The volume per atom of 13 crystals that contain niobium is calculated one by one with MACE-MPA-0 (MACE 0.3.16) until one reaches 13.3 Å³ within 0.4 Å³.

Table of candidates with mean atomic mass, known in advance:

| candidate | mean atomic mass (u) |
|---|---|
| K3Ta2NbSe9 (P4/mmm) | 85.52 |
| NbW2 (Fmmm) | 153.53 |
| NbSi4C5 (R3m) | 26.53 |
| Nb2Co3Ag (R-3m) | 78.41 |
| La2NbCoS6 (P4/mmm) | 62.20 |
| Nb3Ni (Cu3Au type) | 84.35 |
| TaNb (R-3m) | 136.93 |
| Nb4VN5 (P-6m2) | 49.26 |
| ZrNb2Ru2N5 (Imm2) | 54.92 |
| Nb4NiSi (P4/mcc) | 76.40 |
| BaCaTiNbO6 (Pmmm) | 41.42 |
| TaNb5N10 (Cm) | 49.10 |
| TiNb2Ru3 (P-3m1) | 89.48 |

For crystals that contain niobium, earlier results give a trend: where the mean atomic mass is higher, the volume per atom is mostly larger. The choice of candidates follows this. Began with K3Ta2NbSe9, which gives 26.9 Å³. Above target, so lower mean atomic mass next: NbSi4C5, mean atomic mass 26.53 u, gives 11.4 Å³. A line through the last two points gives mean atomic mass near 33.76 u. BaCaTiNbO6, at 41.42 u, is nearest. Result 13.1 Å³. This is the crystal sought. Search closed.